**Finding the share of Ta replaced by Nb that gives Ta2O5 (Pmmn) a target volume per atom**

At what share of Ta replaced by Nb does Ta2O5 (Pmmn) reach a volume per atom of 13.865 Å³, to within 0.006 Å³? Calculations with PBEsol in the unnamed code can settle this. For this one, runs can be done at 0, 25, 50, 75 and 100 % and nowhere in between.

I started at 100 %, which gives 13.901 Å³. Too high on the first try, and that try was already at one end of the range. So the remaining candidates all lie on one side, and the next run uses 75 %, giving 13.863 Å³. That meets the target within the tolerance, and the search ends here. For exactly 13.865 Å³, interpolation between the runs gives about 76.3 %.